Selecting from crystals that contain yttrium by effective hole mass

The task: find one of 10 crystals that contain yttrium whose effective hole mass is 1.18 mₑ, within 0.07 mₑ. We calculate candidates one by one with PBE in VASP. The geometries are those relaxed with PBEsol, not with the method used for the values.

Here is the minimum direct gap of each candidate, as known from earlier calculations.

```json
[
  {"candidate": "YSc2Al2N5", "structure": "R-3m", "minimum direct gap (eV)": 1.41},
  {"candidate": "YScAlN3", "structure": "I4mm", "minimum direct gap (eV)": 0.51},
  {"candidate": "LaYAl2O6", "structure": "I-42m", "minimum direct gap (eV)": 3.70},
  {"candidate": "YTaO4", "structure": "P-4m2", "minimum direct gap (eV)": 2.86},
  {"candidate": "LaYTa2O8", "structure": "C2", "minimum direct gap (eV)": 4.11},
  {"candidate": "Y2ScInN4", "structure": "Cm", "minimum direct gap (eV)": 1.35},
  {"candidate": "La4Y2O9", "structure": "R3", "minimum direct gap (eV)": 4.13},
  {"candidate": "YAlInN3", "structure": "I4mm", "minimum direct gap (eV)": 1.09},
  {"candidate": "YSc2In2N5", "structure": "R3m", "minimum direct gap (eV)": 1.15},
  {"candidate": "Y2GaInO6", "structure": "P-6m2", "minimum direct gap (eV)": 2.71}
]
```

Among crystals that contain yttrium, a larger minimum direct gap mostly goes with a larger effective hole mass, as earlier results show. This guides our next pick.

1. We start with YSc2Al2N5. The result is 0.45 mₑ.
2. We need a higher value, so we move to a larger minimum direct gap. Y2GaInO6 has 2.71 eV and gives 1.18 mₑ.

This is the crystal we are looking for, so the search ends.